The task is to find the pressure that puts the mean nearest-neighbour distance of BaSeO4 (F-43m) at 1.888 Å, with a tolerance of 0.002 Å. We calculate with PBEsol, using Quantum ESPRESSO. The available settings are 0, 2.5, 5, 7.5 and 10 GPa. There are no runs at any other setting.

Starting point: 10 GPa, which gives 1.857 Å. The value so far is too low. Since pressure usually brings the atoms closer together, the next setting to try is 7.5 GPa, on the side that this points to. It gives 1.866 Å. On a straight line through the last two results, the target sits at about 1.4 GPa. At 2.5 GPa, the nearest setting, we get 1.887 Å. That is within the tolerance, so the search stops here.